Calculations with r2SCAN in VASP 6.6.1 were run to find the share of N replaced by O that brought the maximum gap near the Fermi level of CaCd2C3N6 (C2/m) to 2.200 eV within 0.040 eV. No runs could be made outside the settings 0, 5.56, 8.33 and 16.67 %.

Run one was done at 5.56 % and gave 2.703 eV. This was too high. With only one run, the direction was not yet known, so a second run was made at 0 %. It gave 3.051 eV. A straight-line estimate through the last two results gave roughly 13.6 %. Rounded to the nearest available setting, 16.67 %, this yielded 2.188 eV. The result met the target of 2.200 eV within the tolerance, so no further runs were made.

All runs from the steps above were collected in the table below, earliest first.

\begin{tabular}{lr}
\hline
share replaced (\%) & max. gap near the Fermi level (eV) \\
\hline
5.56 & 2.703 \\
0 & 3.051 \\
16.67 & 2.188 \\
\hline
\end{tabular}